### Identifying, among silicon-doped crystals, a crystal with a given substitution energy

Which of 12 silicon-doped crystals comes to a substitution energy of 1.59 eV, within 0.07 eV, was determined through successive PET-OMat-S calculations in UPET 0.3.1, one candidate per run. The table below lists the candidates together with their change in volume per atom, taken from earlier calculations.

| candidate | crystal structure | defect | change in volume (%) |
|---|---|---|---|
| Ta2AsP | Imm2 | Si-doped, cell of 36 atoms | 0.37 |
| AlIr | P3m1 | Si-doped, −3% biaxial strain in the (0001) plane, cell of 32 atoms | -0.32 |
| Sc2C | CdI2 type | Si-doped, cell of 27 atoms | 4.06 |
| Al5GaAs6 | P3m1 | Si-doped, cell of 48 atoms | -0.13 |
| GaAlAs2 | P-4m2 | Si-doped, cell of 32 atoms | -0.09 |
| CuBi | NiAs type | Si-doped, cell of 32 atoms | -1.84 |
| Al2Ga4As3P3 | P3m1 | Si-doped, cell of 36 atoms | 0.63 |
| Ga4FeCo3 | P4/mmm | Si-doped, cell of 32 atoms | -0.70 |
| MnRhSb | half-Heusler | Si-doped, cell of 24 atoms | -2.07 |
| Al2GaAs3 | P3m1 | Si-doped, cell of 48 atoms | -0.11 |
| AlInP2 | P3m1 | Si-doped, cell of 36 atoms | -0.52 |
| In2CS | R3m | Si-doped, cell of 52 atoms | -0.78 |

In earlier results for silicon-doped crystals, the change in volume per atom and the substitution energy mostly rise together, and this relation guided which candidate came next.

Starting with Si-doped Al5GaAs6, the calculation gives a substitution energy of 1.03 eV.

Too low a value calls for a larger change in volume per atom, so Si-doped Al2Ga4As3P3, with 0.63 %, follows and gives 1.61 eV.

This crystal is therefore the one that was sought, and the search ended there.